We sought, among 9 films that contain arsenic, one with a work function of 4.50 eV, within 0.03 eV. The work function was calculated for one candidate at a time, using PBEsol in SIESTA.

Earlier calculations provide the mean nearest-neighbour distance for every candidate, as given below.

```
candidate,crystal structure,film,mean nearest-neighbour distance (Å)
Ga2SbAs(11-20),R3m,6.3 Å,2.5219
Li4NiPdAs4(100),C2/m,18.9 Å,2.5271
CaCo2SiAs(101),–,"7 Å, Si at the surface",2.3263
NiAs2(001),Pnnm,8.9 Å,2.2865
CuAsS(001),Pnma,8.2 Å,2.2237
CoNiAs2(11-20),–,"7 Å, Co at the surface",2.3060
BaNi2As2(001),C2/m,7.8 Å,2.4864
RuAsN(100),Pmn2_1,4.2 Å,1.9274
CaCo2AsP(101),–,"7 Å, P at the surface",2.3277
```

For films that contain arsenic, earlier results indicate that the work function is mostly smaller where the mean nearest-neighbour distance is larger. This served as a guide in the search. We began with Li4NiPdAs4(100), whose work function comes out as 3.27 eV. With the value below the target, we turned to CuAsS(001), whose mean nearest-neighbour distance is smaller at 2.2237 Å, giving 4.86 eV. Assuming a linear relation between the last two points, the target corresponds to a mean nearest-neighbour distance of roughly 2.2924 Å. Among the candidates left, NiAs2(001) is closest at 2.2865 Å, and it yields 4.73 eV. Following the linear estimate of about 2.3976 Å for the mean nearest-neighbour distance, the next candidate was CaCo2AsP(101) (2.3277 Å), which yields 4.49 eV. With this result within the tolerance, the crystal meets the target of 4.50 eV, and no further candidates were examined.